Using VASP 6.6.1 and PBEsol, the shear modulus of 12 crystals of space group P-3m1 is calculated candidate by candidate until one reaches 25 GPa within 2 GPa. Earlier calculations give the following values of volume per atom for the candidates.

| candidate | volume per atom (Å³) |
|---|---|
| Pb6SeS5 | 26.112 |
| ZnCoTe2 | 19.568 |
| Pb3SeS2 | 26.583 |
| KIrS2 | 19.980 |
| Al3Rh2Ru | 13.084 |
| BaSr2O3 | 18.108 |
| Ba2SnS3 | 29.155 |
| LiMg2 | 21.654 |
| CaAg2S2 | 19.831 |
| LuGa2InO6 | 11.644 |
| BaNa2S2 | 26.354 |
| Mg3As2 | 21.014 |

For crystals of space group P-3m1, a larger volume per atom mostly goes with a lower shear modulus, as earlier results show. We use this to choose.

For Al3Rh2Ru, the first candidate, the result is 127 GPa.

To bring the result down, the search picks a crystal with a larger volume per atom: Ba2SnS3 (29.155 Å³). It gives 25 GPa.

With this crystal the search ends after two runs.